This study addressed the share of S replaced by Te required for a density of 7.7 g/cm³ in PbS (rock salt), within 0.1 g/cm³. The density was calculated with MACE-MPA-0 using MACE 0.3.16. Only the settings 0, 25, 50, 75 and 100 % were available for the calculations.

At 0 %, the initial run resulted in 7.3 g/cm³. With the first result too low at an end of the available range, all remaining candidates lay on a single side. 25 % was tried next and gave 7.4 g/cm³. A straight line through the last two runs reached the target at about 100 %. The nearest available setting, 100 %, gave 7.9 g/cm³. A linear estimate based on the last two runs gave about 70 %, and the next calculation was made at the nearest setting, 75 %. It gave 7.7 g/cm³. This result, 7.7 g/cm³ at 75 %, satisfied the target of 7.7 g/cm³, and the search ended after four runs.

Each run reported above appears in the table below, listed in the order in which it was made.

| share replaced (%) | density (g/cm³) |
|---|---|
| 0 | 7.3 |
| 25 | 7.4 |
| 100 | 7.9 |
| 75 | 7.7 |